There are 11 crystals that contain phosphorus to choose from, and the one wanted has a volume per atom of 20.27 Å³, to within 0.40 Å³. Its volume per atom is found by calculations with HSE06 in the unnamed plane-wave code, done for one candidate after another. The mean atomic mass of each candidate is already known and is listed in the table below.

| candidate | mean atomic mass (u) |
|---|---|
| Al6Ag2AsP3Te4 (Fmm2) | 65.99 |
| AlSiP3 (Pnma) | 29.60 |
| Ga2AsP (P2_1/m) | 61.34 |
| Ga4P3N (Pm-3m) | 48.23 |
| MoP (NiAs type) | 63.46 |
| Ba2CuP2O8 (C2/m) | 40.63 |
| CaCuP (P6_3/mmc) | 44.87 |
| GaIn3Sb2P2 (R3m) | 89.96 |
| Ga2SbP (P-4m2) | 73.05 |
| Al2Ga3SbP4 (R3m) | 50.88 |
| Sr2NiCuP2 (P-6m2) | 59.90 |

For crystals that contain phosphorus, previous calculations suggest that a higher mean atomic mass usually goes together with a larger volume per atom. The search made use of this trend.

For the first candidate, AlSiP3, the calculated volume per atom is 17.63 Å³. This is too low, so the next candidate has a higher mean atomic mass: Ba2CuP2O8, with 40.63 u. It gives 16.10 Å³. Here the rule of thumb fails, because the result for Ba2CuP2O8 moved away from the target. The mean atomic mass alone does not decide the outcome, so the search continues. Since the result is below the target, a crystal with a higher mean atomic mass is chosen next. This is Sr2NiCuP2, whose mean atomic mass is 59.90 u, and it gives 20.33 Å³. The result is within the tolerance, which means this crystal is the answer, found after three runs.